## A search over crystals of two elements for a chosen value of volume per atom

Our task is to find, among 10 crystals of two elements, a crystal whose volume per atom is 8.4 Å³, within 1.0 Å³. Each candidate is calculated in turn with revPBE+D3(BJ), using CP2K.

The following table gives the mean atomic mass of all candidates, known before the search begins.

<table>
<tr><th>candidate</th><th>structure</th><th>mean atomic mass (u)</th></tr>
<tr><td>LaGa2</td><td>P6/mmm</td><td>92.8</td></tr>
<tr><td>LiBr</td><td>rock salt</td><td>43.4</td></tr>
<tr><td>Ge3N4</td><td>Fd-3m</td><td>39.1</td></tr>
<tr><td>ZnTe</td><td>zinc blende</td><td>96.5</td></tr>
<tr><td>TeSe</td><td>zinc blende</td><td>103.3</td></tr>
<tr><td>SnC3</td><td>P-6m2</td><td>38.7</td></tr>
<tr><td>Rb3Bi</td><td>Fm-3m</td><td>116.3</td></tr>
<tr><td>AlN</td><td>WC type</td><td>20.5</td></tr>
<tr><td>GeC</td><td>zinc blende</td><td>42.3</td></tr>
<tr><td>AlCl3</td><td>C2/m</td><td>33.3</td></tr>
</table>

Among crystals of two elements, a higher mean atomic mass has mostly gone together with a larger volume per atom in earlier results, and this guides our choice.

Our first candidate, Ge3N4, has a volume per atom of 10.0 Å³. This is too high, so we turn to a crystal with a lower mean atomic mass: AlCl3, whose mean atomic mass is 33.3 u. It gives 21.5 Å³. Here the rule of thumb fails: the result for AlCl3 moved away from the target. The mean atomic mass alone does not fix the outcome, and we keep searching. Since we are above the target, we choose a crystal with a lower mean atomic mass. AlN, at 20.5 u, gives 8.6 Å³. The search is finished, since this crystal comes close enough to 8.4 Å³. It took three runs.